I want to find the pressure at which the band gap of InPS4 (I-4) reaches 2.316 eV, within 0.006 eV, using PBE+D3 calculations in Quantum ESPRESSO. I used structures relaxed beforehand with PBE. The settings open to me are 0, 1, 2, 3 and 4 GPa, and nothing else.

First setting tried: 3 GPa. Result: 2.259 eV. That falls short of the target. I needed a second point to see the direction and took 1 GPa: 2.304 eV. The last two runs, joined by a straight line, point to about 0.5 GPa. The closest I can take is 0 GPa, which gives 2.332 eV. I found no setting that works. Between the adjacent settings 0 GPa and 1 GPa the result passes through 2.316 eV, but neither run is within tolerance. The nearer one is 1 GPa at 2.304 eV. Drawing a straight line between the two results, I would expect the target at roughly 0.6 GPa.